Pressure as a control on the density of LaAl3Au (I4mm)

For LaAl3Au (I4mm), we search for the pressure that yields a density of 6.86 g/cm³ within 0.02 g/cm³, running PBEsol calculations in GPAW. Only the settings 0, 1.5, 3 and 6 GPa enter the calculations, so the answer must come from among them.

The search starts at 0 GPa, where the result is 6.74 g/cm³. The current result is too low, and pressure raises the density. The next run therefore uses 1.5 GPa and yields 6.85 g/cm³. This meets the target of 6.86 g/cm³ within the tolerance, so no further runs are needed.